## Searching crystals of space group P31m for a given Young's modulus

The task is to find, among 14 crystals of space group P31m, a crystal whose Young's modulus is 436 GPa within 20 GPa. I run PET-OMAD-S in UPET for one candidate after another.

The table below lists the volume per atom of each candidate, taken from earlier calculations.

\begin{tabular}{lr}
\hline
candidate & volume per atom (Å³) \\
\hline
Sc5AlN6 & 12.611 \\
GaIn5As6 & 27.269 \\
NbV5C3 & 11.132 \\
Cd6SeS5 & 25.289 \\
Mg2Zn3CdSe3S3 & 22.760 \\
Cd5HgTe6 & 34.320 \\
MgZn5Te3S3 & 24.143 \\
Ca6Bi3Br2Cl & 35.339 \\
HfWCN & 11.037 \\
TaWCN & 10.522 \\
Ta5NbC3 & 13.629 \\
In6PN5 & 16.871 \\
Ga6PN5 & 12.586 \\
Al6PN5 & 11.739 \\
\hline
\end{tabular}

I choose the candidates using a trend from earlier results: among crystals of space group P31m, the Young's modulus is mostly lower where the volume per atom is larger.

I start with Al6PN5. The calculation gives 234 GPa. Since the value is too low, I move to TaWCN, whose volume per atom is smaller at 10.522 Å³. The result is 549 GPa. Too high. The next candidate should have a larger volume per atom, so I pick NbV5C3 (11.132 Å³), which gives 226 GPa. I need a higher value, so I go to a crystal with a smaller volume per atom. For HfWCN, with 11.037 Å³, I get 436 GPa. The result for HfWCN is 436 GPa, which meets the target. I stop here after four runs.